At which pressure does the minimum optical phonon frequency of SiC (Pnnm) reach 186.40 cm⁻¹, within 1.00 cm⁻¹? We answer this with PBE+D3(BJ) calculations in CP2K. The choice is restricted to the settings 0, 4, 8, 12 and 16 GPa, since runs are possible at these values only.

The first run, at 0 GPa, gives 200.82 cm⁻¹. With the first run already at an end of the range and its value too high, there was just one direction left to go. Moving that way to 4 GPa gave 196.38 cm⁻¹. From a linear estimate based on the last two runs, the target lies at about 13.0 GPa. Running at 12 GPa, the nearest available setting, yields 186.80 cm⁻¹. With the result inside the tolerance around the target of 186.40 cm⁻¹, the search is complete.